I had 14 crystals that contain zinc and wanted one with a maximum zone-centre phonon frequency without LO shift of 202.64 cm⁻¹, give or take 10.00 cm⁻¹. Using PBEsol in the unnamed code, I calculated the maximum zone-centre phonon frequency without LO shift for one candidate after another. Here is the volume per atom of each candidate, as found in earlier calculations.

| candidate | structure | volume per atom (Å³) |
|---|---|---|
| CaZnO2 | R-3m | 11.453 |
| ZnAlAsS | R3m | 21.055 |
| Mg2ZnCdO4 | Pm | 12.829 |
| Zn3Hg2SeS4 | I-4m2 | 22.075 |
| ZnAgN | P6_3/mmc | 13.169 |
| Sr2Zn3As2O2 | I4/mmm | 17.093 |
| ZnAlCuSe3 | Cm | 21.671 |
| ZnHgTeS | P4/mmm | 22.086 |
| Zn6SeS5 | P3m1 | 19.728 |
| Zn3CdSe4 | Pmm2 | 23.678 |
| Zn3HgSe2S2 | P3m1 | 22.240 |
| ZnCd2Hg2S5 | Cm | 23.717 |
| Zn4Te3Se | Pm | 26.466 |
| Zn2AlAuTe4 | I-42m | 28.672 |

To pick the next candidate, I leaned on a pattern seen in earlier results for crystals that contain zinc: where the volume per atom is larger, the maximum zone-centre phonon frequency without LO shift is mostly lower.

First up is Zn6SeS5, with a maximum zone-centre phonon frequency without LO shift of 335.92 cm⁻¹.

Since the value is too high, I chose Zn4Te3Se, with a volume per atom of 26.466 Å³, which is larger. The result is 206.80 cm⁻¹.

This is the crystal I was looking for, and the search ends after two runs.